Calculations with PBEsol in Quantum ESPRESSO are used to find the pressure at which the maximum zone-centre phonon frequency without LO shift of TaC (rock salt) equals 572 cm⁻¹ within 1 cm⁻¹. The choice is limited to 0, 2, 4, 6 and 8 GPa, since calculations are possible at these settings and at no others.

At 0 GPa, the first calculation gives 566 cm⁻¹.
The first run used the setting at one end of the range, and its result was too low. Only settings on one side remain, so the next run used 2 GPa, which gave 572 cm⁻¹.
Since the result is within the tolerance, the search ends.